### A search over the biaxial strain in the (001) plane for a chosen density of AlGa2P3 (I-4m2)

We determine, through calculations with PBEsol in Quantum ESPRESSO, the biaxial strain in the (001) plane at which the density of AlGa2P3 (I-4m2) equals 3.549 g/cm³ within 0.005 g/cm³. Because the runs could be performed only at 0, +1, +2 and +3 %, the search for the wanted value is restricted to these settings.

Starting at +1 %, the calculation returns 3.515 g/cm³. The value so far was too low. Because stretching a crystal usually lowers its density, the next run used 0 %, which gave 3.552 g/cm³. The result falls within the tolerance, which ends the search after two runs. By interpolation between the runs, the setting for exactly 3.549 g/cm³ is about +0.08 %.